Question: at which biaxial strain in the (010) plane does the density of InBr (Cmcm) reach 5.91 g/cm³, within 0.01 g/cm³? Calculations with PET-OMAD-S+D3(BJ) in UPET answer it. We can run at -4.5, -3, -1.5 and 0 % only.

The first run, at -1.5 %, gives 5.75 g/cm³. Stretching a crystal usually lowers its density. With the current value too low, the next setting is -3 %, which yields 5.84 g/cm³. A straight line through the two latest runs hits the target at about -4.2 %. At -4.5 %, the nearest available setting, the result is 5.90 g/cm³. That meets the target: at -4.5 %, the result is 5.90 g/cm³, after three runs.